Selection of a crystal by maximum zone-centre phonon frequency without LO shift among crystals of space group Imm2

Target: a maximum zone-centre phonon frequency without LO shift of 639.7 cm⁻¹, within 20.0 cm⁻¹. Candidates: 16 crystals of space group Imm2. Method: PET-OMat-S in UPET 0.3.1, one candidate per run. Values of bulk modulus for each candidate, from earlier calculations, are listed below.

| candidate | bulk modulus (GPa) |
|---|---|
| ZrV2CN2 | 251.14 |
| TaVN2 | 334.79 |
| Cs2MnFeS4 | 15.26 |
| CoNiRuSi6 | 163.21 |
| ZnCd2Hg2Se5 | 44.80 |
| TiTaN2 | 297.95 |
| Co3NiCu | 181.83 |
| AlIn2SbP2 | 54.41 |
| MgZn4Te4Se | 42.27 |
| MgZn3CdSe5 | 50.66 |
| HfTiVN3 | 250.83 |
| Lu3PdPt2Bi3 | 88.30 |
| ZrHfTiN3 | 248.20 |
| Ga4InSb2As3 | 49.34 |
| Ga2SbAsP2 | 42.61 |
| LaPrAl2Si2 | 80.02 |

In earlier results for crystals of space group Imm2, bulk modulus and maximum zone-centre phonon frequency without LO shift mostly increase together. Candidates are chosen accordingly. The search starts with TiTaN2, which gives 595.4 cm⁻¹. Since the value is below the target, TaVN2 is chosen next for its higher bulk modulus of 334.79 GPa. It yields 646.1 cm⁻¹. The crystal therefore matches the target, and no further candidates are needed.